Finding the biaxial strain in the (0001) plane that gives ScZnInO4 (R3m) a chosen band gap

This search looks for the biaxial strain in the (0001) plane that gives ScZnInO4 (R3m) a band gap of 1.859 eV. The tolerance is 0.005 eV. Each run uses PBEsol in Quantum ESPRESSO 7.5. The search is limited to -2, -1, 0, +1 and +2 %. Runs cannot be made at any other setting.

The first run is at 0 %. It gives 1.833 eV. The result lies below the target. A second setting is needed to see the trend. At −2 %, the value is 1.861 eV. This is within the tolerance. The search ends.